## Band gap among crystals that contain magnesium

Among 9 crystals that contain magnesium, the target is a band gap of 1.30 eV to within 0.10 eV. Calculations use PBEsol in SIESTA 5.4.2 and treat one candidate at a time. The candidates and their mean nearest-neighbour distances, as obtained in earlier calculations, are as follows.

| candidate | mean nearest-neighbour distance (Å) |
|---|---|
| Mg6CuSb (Amm2) | 2.8794 |
| MgO (R3m) | 1.9872 |
| LaMg2TaO6 (C2/m) | 2.0153 |
| Mg2Zn5CdSe8 (R3m) | 2.4906 |
| MgZrBi2 (R-3m) | 3.0046 |
| NaMgSb (P4/nmm) | 2.9925 |
| MgCd2HgS4 (Cm) | 2.4862 |
| Mg6Cd2Se3S5 (P3m1) | 2.4994 |
| MgAg (Cmcm) | 2.8051 |

The search draws on a trend seen earlier for crystals that contain magnesium: a larger mean nearest-neighbour distance mostly comes with a smaller band gap. The search begins with Mg6CuSb, which gives 0.00 eV. Since the value is below the target, the next candidate has a smaller mean nearest-neighbour distance: MgCd2HgS4 at 2.4862 Å, giving 1.29 eV. This crystal fits the requirement within the tolerance, which completes the search after two runs.